I ask which of 15 crystals that contain calcium has a density of 4.673 g/cm³, within 0.200 g/cm³, and calculate the density for one candidate at a time with PBEsol in the unnamed plane-wave code.

The mean atomic mass of each candidate is already known and is listed below.

```
candidate      structure  mean atomic mass (u)
CaZnGaPt             R3m                  92.6
BaCaPb4             Pnma                 167.7
Ca2Mg4Te3S3         C2/m                  54.7
SrCa5Li3Pt3           Cm                  74.5
CaS            rock salt                  36.1
Ca3In3CdPb          R-3m                  98.0
SrCaZn4P4           C2/m                  51.3
Ca4LiB3N6          Im-3m                  20.3
Ca4InAuN2           Amm2                  62.5
CaFe2Si4O12           C2                  24.0
Ca3GeS              Pnma                  45.0
CaMgSi2O6           C2/c                  21.7
SrCaRu2O6         P4/nbm                  42.6
CaPt2        cubic Laves                 143.4
CaCdF4            P4/mmm                  38.1
```

In earlier results for crystals that contain calcium, crystals with a higher mean atomic mass mostly had a higher density. I rely on this when picking the next candidate. A first calculation, for CaPt2, gives a density of 13.001 g/cm³. Since the result lies above the target, I choose a candidate with a lower mean atomic mass. It is Ca4LiB3N6 (20.3 u), and the result is 2.703 g/cm³. A linear estimate from the last two results places the target near a mean atomic mass of 43.8 u. The closest remaining candidate is SrCaRu2O6 (42.6 u). It gives 6.117 g/cm³. A straight line through the last two results puts the target at a mean atomic mass of about 33.2 u. Of the candidates left, CaS comes nearest with 36.1 u, and it gives 2.681 g/cm³. That is too low, so I turn to a crystal with a higher mean atomic mass: CaCdF4, whose mean atomic mass is 38.1 u. It gives 4.806 g/cm³. This is the crystal I was looking for.